## Tuning of Zr2HfTiO8 (P2/m) toward a target band gap by means of the biaxial strain in the (001) plane

Calculations with PBEsol, performed in the unnamed plane-wave code, are used to find the biaxial strain in the (001) plane that brings the band gap of Zr2HfTiO8 (P2/m) to 2.42 eV within 0.01 eV. The set of settings for which runs are possible is limited to -1, 0, +1 and +2 %.

The search is started at 0 %, which yields 2.38 eV. A second run is required because the first value lies below the target and a single point does not indicate the direction. At +1 %, 2.35 eV is obtained. A linear estimate from the last two runs places the target at about −1.3 %. The calculation is therefore performed at −1 %, the closest available setting, and yields 2.42 eV. This is within the tolerance of the target, 2.42 eV, and the search was ended after three runs.